K2OsBrCl5 (I4mm): which biaxial strain in the (001) plane gives a strain normal to the plane of -1.7 %, to within 0.3 %? Calculations with PBE in VASP should answer this. Only -3, -1.5, +1.5 and +3 % can be run, and nothing else is available.

At -3 % the result is 3.0 %. The result is too high, and a crystal that is stretched in a plane usually gets thinner across it. Moved to -1.5 % accordingly, which gives 1.6 %. From a linear estimate the target lies at about +2.0 %. The run at +1.5 %, as near as is available, gives -1.6 %. Inside the tolerance, so search finished. Total: three runs.

The table below gives every run, in the order carried out.

| strain (%) | normal strain (%) |
|---|---|
| -3 | 3.0 |
| -1.5 | 1.6 |
| 1.5 | -1.6 |